Adjustment of biaxial strain in the (0001) plane to reach the required mean nearest-neighbour distance of ScIn3O6 (R3)

Target: a mean nearest-neighbour distance of 2.0987 Å for ScIn3O6 (R3), tolerance 0.0010 Å. Variable: biaxial strain in the (0001) plane. Calculations: MACE-MPA-0+D3(BJ) in MACE. The accessible settings are limited to -2.25, -1.5, -0.75 and 0 %.

The search starts at 0 %, which gives 2.1137 Å. The current value is too high. Since stretching a crystal usually moves its atoms apart, the next run uses -0.75 %. It gives 2.1063 Å. The last two runs, joined by a straight line, give an estimate of about -1.52 %. The next run is at -1.5 %, the nearest setting available, and gives 2.0992 Å. The result meets the target of 2.0987 Å within tolerance. The search ends after three runs.

Runs described above, in the order in which they were made:

| strain (%) | mean nearest-neighbour distance (Å) |
|---|---|
| 0 | 2.1137 |
| -0.75 | 2.1063 |
| -1.5 | 2.0992 |